Using SevenNet-0 in SevenNet, we work through 14 crystals that contain titanium, one at a time, in search of a transverse speed of sound of 2.11 km/s within 0.09 km/s.

We start from the known mean atomic mass of the candidates, listed below.

```
candidate         structure  mean atomic mass (u)
TiPbSeO2             P4/mmm                 73.21
MgTiO3                  R-3                 24.03
La2Ti3MnO10           I-4m2                 39.77
TiPt3            Cu3Au type                158.28
TiNi3            Cu3Au type                 55.99
TiNiSb         half-Heusler                 76.11
YTi2CuO6             Pmn2_1                 34.42
Zr2TiSiO8               I-4                 32.20
ZrTiNb2Si4               Pm                 54.66
Ti2TaPd3Si2Ge            Pm                 80.53
TiNbCN                 P3m1                 41.70
ZrTi2RuO8              Immm                 34.67
TiW2CN2               P-6m2                 75.93
Hf2Ti2NbC2N3           Imm2                 61.17
```

For crystals that contain titanium, earlier results link a higher mean atomic mass to a mostly lower transverse speed of sound, and the search relies on this link.

For the first candidate, ZrTiNb2Si4, the calculation yields 3.17 km/s. To bring the result down, we take a crystal with a higher mean atomic mass, namely Ti2TaPd3Si2Ge at 80.53 u. Its result is 2.12 km/s. With this value within the tolerance, the search has found its crystal after two runs.